**Finding the pressure that gives Rh (hcp) the wanted mean nearest-neighbour distance**

Question: which pressure brings the mean nearest-neighbour distance of Rh (hcp) to 2.672 Å, within 0.001 Å? We use MEAM calculations in LAMMPS to find out. Only the settings 0, 1.5, 3, 4.5 and 6 GPa can be used for the runs.

We start at 6 GPa. The result is 2.663 Å. The current value is too low. Because pressure usually brings the atoms closer together, the next setting is 4.5 GPa. This run gives 2.668 Å. From the last two runs, a straight line points to about 3.3 GPa. We use 3 GPa, the nearest available setting. The result is 2.672 Å. This is close enough to 2.672 Å. We stop after three runs.